Calculations with VASP, using PBE, are performed candidate by candidate in order to find which of 13 crystals of space group I-4m2 has a formation energy of -0.2349 eV/atom, within 0.0500 eV/atom. The table below lists the volume per atom of each candidate, taken from calculations carried out previously.

| candidate | volume per atom (Å³) |
|---|---|
| LuNbGe2O8 | 12.1 |
| LaSc2AlN4 | 13.0 |
| ZrPtRuSi2 | 15.8 |
| TiPtRuSi2 | 15.3 |
| HfPtRuSi2 | 15.6 |
| In2CuSbS2 | 26.3 |
| MgCuAsCl | 20.3 |
| ZnPb2Se2S | 32.8 |
| Zn2CdO3 | 13.8 |
| ZrNiRuSi2 | 14.7 |
| Sr2MnRePb4 | 29.4 |
| NaCuPdH4 | 10.3 |
| Pr4MnOs | 28.8 |

The choice is guided by earlier results for crystals of space group I-4m2, in which the formation energy is mostly higher where the volume per atom is larger.

First in line is LaSc2AlN4, with a calculated formation energy of -1.1744 eV/atom.

As the result falls short of the target, the next candidate should have a larger volume per atom. In2CuSbS2, with 26.3 Å³, yields -0.2686 eV/atom.

This is the crystal that was sought, and the search ends after two runs.